We have 12 crystals of three elements and want the one with a density of 2.39 g/cm³, allowing 0.20 g/cm³. The density is calculated with PBE in the unnamed code for one candidate at a time. For every candidate, the mean atomic mass is known in advance. Here are the values:

| candidate | mean atomic mass (u) |
|---|---|
| BaCa2P2 (P-3m1) | 56 |
| Sc3Al5N8 (Cm) | 24 |
| ScAl2N3 (P6/mmm) | 23 |
| KBaCl3 (P6_3/mmc) | 57 |
| TaWSi4 (P6/mmm) | 80 |
| ZnSnN2 (P-4m2) | 53 |
| ZrSiO (P4/nmm) | 45 |
| HfWS4 (P-43m) | 82 |
| MgCd2Te3 (I-4m2) | 105 |
| Al3Ga2P5 (I-4m2) | 38 |
| AuSbSe3 (P4mm) | 111 |
| PdPtSe2 (Pmmm) | 115 |

To choose the next candidate, we use a trend seen in earlier results for crystals of three elements: those with a higher mean atomic mass mostly have a higher density.

1. For ZnSnN2, our first candidate, the calculation gives 6.21 g/cm³.
2. The result is above the target. We therefore pick a crystal with a lower mean atomic mass, ScAl2N3 (23 u), and get 2.35 g/cm³.

We are within the tolerance now, so the search stops here with this crystal after two runs.